Goal: an elastic constant C44 of 37.52 GPa ± 0.80 GPa among 8 crystals of the WC type. Candidates are calculated one by one (EAM, LAMMPS 22 Jul 2025). Volume per atom for each candidate, from earlier calculations:

| candidate | volume per atom (Å³) |
|---|---|
| CoAg | 14.3 |
| FePd | 13.3 |
| CoPt | 12.7 |
| CoCu | 11.5 |
| NiPd | 13.3 |
| CuAg | 14.9 |
| NiAg | 14.5 |
| TaCu | 14.3 |

Earlier results for crystals of the WC type show that those with a larger volume per atom mostly have a lower elastic constant C44. This guides the choice.

NiAg comes first and yields 31.63 GPa.

Below the target, so a smaller volume per atom is needed: CoAg, at 14.3 Å³, gives 37.50 GPa.

This crystal is therefore the answer, found after two runs.